Which biaxial strain in the (001) plane gives SnPb4Se5 (I4/mmm) the wanted in-plane stress

For SnPb4Se5 (I4/mmm), the biaxial strain in the (001) plane that gives an in-plane stress of -2.16 GPa, within 0.30 GPa, is sought here with PBE in VASP. Calculations can be carried out only at the following settings: -2, -1, +1 and +2 %.

At -1 %, the first run gives -1.35 GPa. So far the result is too high, and more stretching needs more tensile stress. This points to -2 % as the next setting, which yields -2.84 GPa. No setting meets the tolerance. The target of -2.16 GPa lies between the results for -2 % and -1 %, which are neighbouring settings, but neither result is close enough. The closest is -2 %, with -2.84 GPa. A straight line between the two results reaches the target at about -1.5 %.